### Picking a crystal by its elastic constant C33 from crystals of space group P4_2/mmc

Among 11 crystals of space group P4_2/mmc, which reaches an elastic constant C33 of 297.22 GPa to within 10.00 GPa? UPET calculations with PET-MAD-S 1.6, one candidate at a time, will tell. The candidates and their volumes per atom, as obtained in earlier calculations:

| candidate | volume per atom (Å³) |
|---|---|
| SrAgN | 19.7 |
| SrInN | 21.5 |
| NbPtMo2 | 16.1 |
| TaPtMo2 | 16.0 |
| LiPbP | 26.2 |
| NiCu2O3 | 10.3 |
| SrHgN | 21.5 |
| TiPtMo2 | 15.6 |
| LiPbAs | 28.1 |
| LiPbN | 16.9 |
| SrLiN | 18.0 |

Among crystals of space group P4_2/mmc, a larger volume per atom has mostly gone with a lower elastic constant C33 in earlier results, and the search uses this.

We start with LiPbAs and obtain 44.86 GPa. Since that is too low, SrAgN, with a smaller volume per atom of 19.7 Å³, is next. Result: 93.37 GPa. The value falls short of the target, so the next candidate has a smaller volume per atom. NiCu2O3, at 10.3 Å³, gives 410.52 GPa. From the last two results, a linear estimate puts the target near a volume per atom of 13.7 Å³. The next candidate is therefore TiPtMo2, with 15.6 Å³. It gives 301.24 GPa. It meets the target 297.22 GPa, and the search ends with this crystal.